For Pt3Sn (Cu3Au type) I looked for the pressure that gives a density of 18.306 g/cm³, accepting a deviation of up to 0.020 g/cm³. The calculations were done with r2SCAN in GPAW. I can run the calculation at 0, 2, 4 and 6 GPa and at no other setting.

At 0 GPa the result is 17.834 g/cm³. It is known that pressure raises the density. The value I have is too low, so I stepped to 4 GPa on the appropriate side and obtained 18.147 g/cm³. The straight line through the last two results meets the target at about 6.0 GPa. At 6 GPa, the closest setting, the result is 18.296 g/cm³. That is within tolerance, so I stopped there.